**Which of the crystals of the NiAs type has the wanted mean nearest-neighbour distance**

One candidate at a time, SevenNet-0 calculations in SevenNet 0.13.0 give the mean nearest-neighbour distance of 15 crystals of the NiAs type, until one reaches 2.7402 Å within 0.0300 Å. The candidates and their known mean atomic masses are as follows.

| candidate | mean atomic mass (u) |
|---|---|
| FePd | 81.1 |
| AlCo | 43.0 |
| MoAs | 85.4 |
| PtTe | 161.3 |
| HfS | 105.3 |
| MoP | 63.5 |
| MnP | 43.0 |
| WN | 98.9 |
| NiAs | 66.8 |
| VSe | 65.0 |
| CdTe | 120.0 |
| RhTe | 115.3 |
| MgTe | 76.0 |
| MoN | 55.0 |
| FeSe | 67.4 |

Previous work on crystals of the NiAs type shows that their mean atomic masses and mean nearest-neighbour distances mostly increase together, which guides the selection.

The first candidate is MoN, with a mean nearest-neighbour distance of 2.1866 Å. Too low. The next candidate should have a higher mean atomic mass, so we take RhTe (115.3 u). Its result is 2.7516 Å. With a value this close to the target of 2.7402 Å, this crystal is the answer, found after two runs.